Matching a required elastic constant C44 among crystals that contain neodymium

The search covers 13 crystals that contain neodymium for an elastic constant C44 of 22.6 GPa ± 3.0 GPa. Each candidate is calculated separately with MACE-MPA-0 in MACE.

The candidates and their mean nearest-neighbour distances, from earlier calculations:

| candidate | mean nearest-neighbour distance (Å) |
|---|---|
| NdTiSO2 (P4/mmm) | 2.2291 |
| NdMn6Si6 (P6/mmm) | 2.4774 |
| LaNdO3 (P3m1) | 2.4152 |
| NdSe (rock salt) | 2.9891 |
| NdAuPb (P6_3mc) | 2.9758 |
| LaNd (R-3m) | 3.7124 |
| CaNdMg4 (F-43m) | 3.2649 |
| Nd2TiAlO6 (P4/mmm) | 2.0607 |
| NdGaGe (P-6m2) | 2.7224 |
| LaNdB4C4 (P4/m) | 1.7849 |
| NdTe (rock salt) | 3.1788 |
| Ba2NdIn (Heusler) | 3.7288 |
| NdNiAuSi3 (P-6m2) | 2.5792 |

Earlier results for crystals that contain neodymium show that those with a larger mean nearest-neighbour distance mostly have a lower elastic constant C44. This guides the choice of the next candidate.

The search starts with Nd2TiAlO6: elastic constant C44 is 90.3 GPa.

The result is above target. Next is CaNdMg4, with a larger mean nearest-neighbour distance of 3.2649 Å, giving 22.6 GPa.

This is close enough to 22.6 GPa. The crystal sought has been found after two runs.